Finding a crystal with a chosen density among crystals that contain tin

The task is to find, among 16 crystals that contain tin, a crystal with a density of 6.15 g/cm³, to within 0.20 g/cm³. Each candidate is calculated separately with SevenNet-0+D3(BJ) in SevenNet. We start from what is known. The following table lists the mean atomic mass of each candidate.

```
candidate,structure,mean atomic mass (u)
CaHf2SnO6,Amm2,61.18
BaSnP2O8,C2/m,37.16
ZnBeGeSnP4,I-4,48.70
SnO2,rutile,50.24
KLaSn2O6,Amm2,51.14
Sn2Se3S,P3m1,84.40
Ti2Si3SnO12,P1,27.26
Ti2SnO6,C222,34.49
Ru2SnSeS2,Pc,77.32
ZrSnS4,P2/m,56.36
HfSnO4,Cmmm,60.20
NaLaSn2O6,Fm-3m,49.53
Sn3PbO8,Cmmm,57.61
ZnSnP2,Aem2,61.51
Ti2SiSnO8,Cmm2,30.88
Ca2HfSnO6,P4/mmm,47.34
```

Earlier results for crystals that contain tin show that those with a higher mean atomic mass mostly have a higher density. We use this to guide the choice. We begin with Ti2SiSnO8. Its density comes out as 4.98 g/cm³. We are below the target, so the next crystal should have a higher mean atomic mass. Ca2HfSnO6 fits, with 47.34 u, and gives 5.86 g/cm³. Drawing a straight line through the last two results, we expect the target near a mean atomic mass of 52.76 u. The closest remaining candidate is KLaSn2O6 at 51.14 u, and it gives 6.26 g/cm³. This is within the tolerance of the target, so this crystal is the one we were looking for.